At which pressure does the mean nearest-neighbour distance of K2Se (antifluorite) come to 3.3227 Å, within a tolerance of 0.0100 Å? To answer this, a series of PET-OMat-S calculations was run in UPET. Calculations are available only at 0, 1, 2 and 3 GPa, so the answer can be given only in terms of these settings.

The first setting tried is 3 GPa, which gives 3.2046 Å. It is established that pressure usually brings the atoms closer together. As the value found up to this point is too low, the search continued at 1 GPa, where the calculation gave 3.2968 Å. A linear estimate based on the last two runs puts the target near 0.4 GPa. Since the closest setting available is 0 GPa, the run is made there, with a result of 3.3589 Å. The search ends without a setting that meets the tolerance. The target of 3.3227 Å lies between the results at the neighbouring settings 0 GPa and 1 GPa, yet neither comes close enough, the nearer being 1 GPa with 3.2968 Å. A straight line between the two results would reach the target at about 0.6 GPa.